### A search among crystals that contain arsenic for a wanted density

Calculations with GFN1-xTB in tblite 0.8.0 are used to search 12 crystals that contain arsenic. The target is a density of 4.18 g/cm³, with a tolerance of 0.09 g/cm³. One candidate is calculated at a time. The table gives the mean atomic mass of each candidate. These values are known in advance.

| candidate | structure | mean atomic mass (u) |
|---|---|---|
| Al4Ga4As3P5 | Cm | 47.9 |
| AlGa3SbAsP2 | R3m | 61.8 |
| InB7As3P5 | Cm | 35.6 |
| Ga4InAs2P3 | P1 | 63.6 |
| GaAlAs2 | P2/m | 61.6 |
| Ga3InSbAs3 | Pmm2 | 83.8 |
| Al2AsP | I-42d | 40.0 |
| B6AsN5 | Amm2 | 17.5 |
| Ga3InAs4 | Cm | 78.0 |
| AlB3As2N2 | R3m | 29.7 |
| Al3AsP2 | Pmn2_1 | 36.3 |
| Ga3As2P | I-4m2 | 65.0 |

Earlier results for crystals that contain arsenic show a pattern. Those with a higher mean atomic mass mostly have a higher density. This guides the choice of candidates. The starting candidate is Ga3InSbAs3. The value obtained is 5.50 g/cm³. This is too high. The next candidate should have a lower mean atomic mass. We take Al4Ga4As3P5, with a mean atomic mass of 47.9 u. It gives 3.60 g/cm³. A straight line through the two latest results suggests a mean atomic mass of about 58.9 u. Since GaAlAs2 lies nearest, at 61.6 u, it is calculated next. The value is 4.19 g/cm³. With this result the target is met. The search ends here.